We want the volume per atom of K2Te (antifluorite) to come to 39.444 Å³, give or take 0.400 Å³, and we look for the pressure that does this. Each run is a PET-OMat-S calculation in UPET 0.3.1. Keep in mind that runs are possible only at 0, 1.5, 3 and 4.5 GPa.

Our first calculation is at 1.5 GPa. It gives 42.401 Å³. At this point the value is too high. Recall that pressure lowers the volume per atom. Following this, we move to 3 GPa, which gives 39.623 Å³. Since this lies within the tolerance, we stop here.